Using PBEsol in the unnamed plane-wave code, the formation energy was computed candidate by candidate to find, among 13 crystals that contain magnesium, one at −0.911 eV/atom within 0.090 eV/atom.

For each candidate, the volume per atom had been obtained in earlier calculations. These values are shown below.

| candidate | volume per atom (Å³) |
|---|---|
| MgZnGe2As4 (I-4) | 23.488 |
| MgAu2 (cubic Laves) | 18.902 |
| NaMgBO3 (C2/c) | 9.985 |
| MgIn4CdO8 (F-43m) | 13.362 |
| Mg2Co3Ni3C2 (P-4m2) | 10.511 |
| Mg2AlInO5 (P6_3/mmc) | 11.384 |
| CaMgZnO3 (P3m1) | 13.556 |
| MgZn5Cd2O8 (P3m1) | 12.768 |
| Sr2Mg3InAg2 (I4mm) | 24.985 |
| Mg2CuHg3O6 (C2/m) | 13.093 |
| Mg3Zn2Se5 (I4/mmm) | 19.479 |
| CaNdMg4 (F-43m) | 27.364 |
| MgHfFe2Re2 (Pm) | 14.768 |

Previous results on crystals that contain magnesium showed the volume per atom and the formation energy mostly rising together, those with a larger volume per atom having a higher formation energy. This guided the search.

The search started with Mg2AlInO5 and obtained −2.512 eV/atom. As the result was too low, Mg3Zn2Se5 followed, with a larger volume per atom of 19.479 Å³. It gave −0.905 eV/atom. This value fell within the tolerance, so the crystal was accepted and the search was concluded.